## Crystals that contain sulfur: a search on density

This page tracks a search among 13 crystals that contain sulfur. The goal is a density of 4.73 g/cm³, give or take 0.10 g/cm³. Candidates are calculated one by one with vdW-DF-C09 in SIESTA 5.4.2.

The table below gives the known mean atomic mass of each candidate.

| candidate | mean atomic mass (u) |
|---|---|
| Ca2SO (P4/mmm) | 32.1 |
| Nb3MoS8 (Pmm2) | 52.6 |
| KYS2 (R-3m) | 48.0 |
| Li2BiSbS4 (Pmma) | 59.1 |
| AlInS2 (C2/c) | 51.5 |
| Bi4Se3SCl4 (Pm) | 103.9 |
| Sc2Ge2Te4S (R3m) | 86.4 |
| Cd2SeS (P4/mmm) | 84.0 |
| HfPtS4 (P2/m) | 83.6 |
| GeBiSbS4 (I-4m2) | 75.9 |
| In2Cu2SeS3 (C2) | 66.5 |
| TaPt2SnS8 (P2/m) | 78.9 |
| CaSn3Se2S2 (P4/mmm) | 77.3 |

In earlier results for crystals that contain sulfur, candidates whose mean atomic mass is higher mostly have a density that is higher. We rely on this when choosing.

The search begins with Ca2SO, which gives 2.87 g/cm³. This is too low. So we pick a crystal with a higher mean atomic mass: Li2BiSbS4, at 59.1 u. It gives 4.68 g/cm³. We have our crystal. Li2BiSbS4 yields 4.68 g/cm³, within range of 4.73 g/cm³, after two runs.